### Choosing the strain along [110] under uniaxial stress for a set volume per atom in Ti3Sb (Pm-3n)

The task is to find the strain along [110] under uniaxial stress at which Ti3Sb (Pm-3n) has a volume per atom of 17.73 Å³, within 0.01 Å³. The calculations use PBE in Quantum ESPRESSO 7.5. The available settings are limited to -3, -2, -1 and 0 %.

At 0 %, the first calculation gives 17.78 Å³.

So far the value is too high. It is known that stretching a crystal usually gives it more volume. This points to -2 % as the next setting. The result is 17.73 Å³. This meets the target of 17.73 Å³. The search took two runs.